Here is how I searched 9 crystals of three elements for an effective hole mass of 1.3 mₑ, within 0.1 mₑ. The runs used r2SCAN in the unnamed code, one candidate at a time. From earlier calculations, the candidates have the following band gaps.

\begin{tabular}{lrr}
\hline
candidate & structure & band gap (eV) \\
\hline
Si2Ge2Sn & Cm & 0.469 \\
LaScO3 & P-6m2 & 1.955 \\
SrZnO2 & Cmcm & 2.705 \\
Sn2PbO4 & P4\_2/mbc & 0.435 \\
Sc3Al2N5 & I4/mmm & 0.698 \\
SnPb5O8 & P4\_22\_12 & 1.806 \\
GeSn4Te5 & I4 & 0.611 \\
MgHgS2 & I-42d & 1.697 \\
LiAuTe & Fddd & 1.512 \\
\hline
\end{tabular}

I chose by band gap. In earlier results for crystals of three elements, crystals with a larger band gap mostly have a larger effective hole mass. LaScO3 came first, with a result of 1.5 mₑ. That is too high, so I picked a crystal with a smaller band gap: MgHgS2, at 1.697 eV. It gave 0.6 mₑ. From the last two results, a linear estimate suggests a band gap of about 1.898 eV. So I ran SnPb5O8, whose band gap of 1.806 eV is closest. That gave 1.3 mₑ. This one fits, so I stopped here.